**A search among crystals of space group Cm that contain oxygen for a given shear modulus**

Which of 16 crystals of space group Cm that contain oxygen has a shear modulus of 15.8 GPa, within 2.0 GPa? The shear modulus is calculated with MACE-MPA-0+D3(BJ) in MACE, one candidate at a time. The candidates and their formation energies, as obtained in earlier calculations, are as follows.

| candidate | formation energy (eV/atom) |
|---|---|
| Zn3AlGa2Tl3O12 | -1.6342 |
| HfGe5N4O6 | -1.2569 |
| Sc2SiSnO7 | -2.9851 |
| GdGa3O6 | -2.4122 |
| HfGeN2O | -1.3993 |
| Mg2Zn3CdO6 | -1.9125 |
| AlIn3O6 | -2.0486 |
| MgZnCd2O4 | -1.6391 |
| Zn2Ga3InO8 | -1.8708 |
| Li3TaNb2O9 | -2.6401 |
| Mg2SiGeO6 | -2.5484 |
| Mg2ScGa3O8 | -2.5754 |
| Li4Sn2S5O | -1.1338 |
| ScZn2Al3O8 | -2.8143 |
| ScAlO3 | -3.3818 |
| LuAl2GaO6 | -3.0569 |

The search draws on a trend seen earlier for crystals of space group Cm that contain oxygen: a higher formation energy mostly comes with a lower shear modulus.

First, ScAlO3 is calculated. Its shear modulus is 77.6 GPa. That is too high, so a crystal with a higher formation energy comes next: Li4Sn2S5O, with a formation energy of -1.1338 eV/atom. It gives 16.5 GPa. This crystal meets the target of 15.8 GPa, and the search stops here.